### Matching a target formation energy among crystals of space group Imm2

Question: which of 11 crystals of space group Imm2 reaches a formation energy of -0.36 eV/atom, within 0.06 eV/atom? Candidates are taken one by one and calculated with MACE-MPA-0 in MACE.

Earlier calculations give the following values of mean nearest-neighbour distance for the candidates.

```
candidate    mean nearest-neighbour distance (Å)
NaLaRu2O6                                   2.08
ZrNb2V2N5                                   2.11
Ge5Sn3C2                                    2.32
NiIrRuSi6                                   2.40
VWN2                                        2.12
LiLaRu2O6                                   2.06
AlGa4As5                                    2.48
ZnHg2Te3                                    2.75
Ba3In2Te3O3                                 2.56
KLaRu2O6                                    2.10
MgPb2TeSe2                                  2.92
```

The choice is guided by a trend seen earlier for crystals of space group Imm2. Those with a larger mean nearest-neighbour distance mostly show a higher formation energy.

1. For ZrNb2V2N5, the first candidate, the result is -1.10 eV/atom.
2. Too low, so a larger mean nearest-neighbour distance is wanted next. NiIrRuSi6, with 2.40 Å, gives -0.40 eV/atom.

That matches the target -0.36 eV/atom within the tolerance, and the search ends after two runs.